**Finding the biaxial strain in the (001) plane that gives ZrO2 (Pca2_1) a target density**

The target is a density of 6.17 g/cm³ for ZrO2 (Pca2_1), with a tolerance of 0.02 g/cm³. We vary the biaxial strain in the (001) plane and compute each setting with PBEsol in GPAW 26.7.0. We restrict the calculations to the settings -3, -2, -1 and 0 %, since the setup admits no others.

We start at 0 % and obtain 6.12 g/cm³. So far the value is too low. We know that stretching a crystal usually lowers its density. The next run therefore uses -1 % and returns 6.20 g/cm³. Neither -1 % nor 0 % gives a result within the tolerance, although the target of 6.17 g/cm³ lies between them and no setting exists in between. The closer of the two is -1 % with 6.20 g/cm³. Drawing a straight line between both results, we estimate -0.6 %.